This protocol describes a search for the thickness of a film with (100) faces at which the electron affinity of KAg2AsO4 (I-42m) equals 4.187 eV within 0.020 eV. All runs use r2SCAN in the unnamed code. The runs can only be carried out at the following settings: 5.9, 8.8, 11.8 and 14.7 Å.

We begin with 8.8 Å, which yields 4.399 eV. The result lies above the target. Since one run gives no direction, we probe at 11.8 Å and get 4.466 eV. Since the result moved away from the target, we switch sides and run at 5.9 Å, which yields 4.198 eV. Since this value is within the tolerance, we stop here, after three runs.